At which pressure does the density of Al3GaSb4 (P-43m) reach 4.784 g/cm³, give or take 0.040 g/cm³? Calculations with PBE in GPAW can answer that. The choice is limited to the settings that can actually be calculated, namely 0, 1.5, 3 and 6 GPa.

The search opens at 0 GPa, with a result of 4.410 g/cm³. The value so far is too low. Since pressure raises the density, the next setting to try is 1.5 GPa, which gives 4.538 g/cm³.

The last two runs, joined by a straight line, reach the target at roughly 4.4 GPa. So the next run is at 3 GPa, the nearest setting available, giving 4.654 g/cm³. Drawing a straight line through the last two results puts the target near 4.7 GPa. We take 6 GPa, the closest setting on offer, and get 4.863 g/cm³. No setting hits the target. The target of 4.784 g/cm³ lies between the results for 3 GPa and 6 GPa, two neighbouring settings, yet neither comes within the tolerance. The closest is 6 GPa, at 4.863 g/cm³. A straight line between the two results would reach the target at about 4.9 GPa.

All of the runs mentioned so far are collected below, in the order they were done.

```
pressure (GPa)  density (g/cm³)
0                         4.410
1.5                       4.538
3                         4.654
6                         4.863
```